Among 9 crystals of space group I-42m that contain arsenic, one with an elastic constant C13 of 43 GPa is wanted. Results within 1 GPa count as a match. The elastic constant C13 comes from MACE-MPA-0 calculations in MACE, done for one candidate after another.

The table below lists the formation energy of each candidate. These values come from earlier calculations.

```
candidate,formation energy (eV/atom)
Al4AsP3,-0.596
In2CdGeAs4,-0.168
In4SbAsP2,-0.185
In4As3P,-0.247
ZnBePb2As4,-0.002
ZnBeSi2As4,-0.190
BeCdPb2As4,0.024
Al4As3P,-0.523
ZnBeSn2As4,-0.185
```

Earlier results for crystals of space group I-42m that contain arsenic show a trend. Those with a higher formation energy mostly have a lower elastic constant C13. We use this to guide the choice.

The first candidate is In4SbAsP2. Its elastic constant C13 comes out as 45 GPa.

The last result is above the target. So I looked for a higher formation energy. In2CdGeAs4 has a formation energy of -0.168 eV/atom and gives 44 GPa.

With 44 GPa, In2CdGeAs4 is a match. In total, two runs were made.